# Matching the volume per atom of YBi (rock salt) to a goal through the share of Bi replaced by Sb

At what share of Bi replaced by Sb does the volume per atom of YBi (rock salt) come to 31.114 Å³, within 0.080 Å³? Calculations with r2SCAN in the unnamed code answer this. The available settings are limited to 0, 25, 50, 75 and 100 %.

The first run, at 0 %, gives 31.571 Å³. The first run already used a setting at one end of the range, and its result came out too high. That leaves only the settings on one side, so the next run uses 25 %, which gives 31.143 Å³. The result falls within the tolerance, so the search is finished after two runs.